Cd4Te2SeS (Pm): finding the pressure that gives a target minimum direct gap

The aim was a minimum direct gap of 0.368 eV for Cd4Te2SeS (Pm), within 0.004 eV, by varying the pressure. Calculations used PBE in VASP 6.6.1. Only 0, 0.5, 1, 1.5 and 2 GPa are available as settings for the runs.

At 1.5 GPa, the result is 0.400 eV. The value is too high, and one run does not show which way to go. A run at 1 GPa gives 0.378 eV. The value moved toward the target but did not reach it. The next run, at 0 GPa, gives 0.332 eV. The results at 0 GPa and 1 GPa bracket the target. A run at 0.5 GPa, between them, gives 0.356 eV. No setting met the tolerance. The target of 0.368 eV lies between the results for 0.5 GPa and 1 GPa, which are neighbouring settings, but neither result is close enough. The closest is 1 GPa, with 0.378 eV. A straight line between the two results reaches the target at about 0.77 GPa.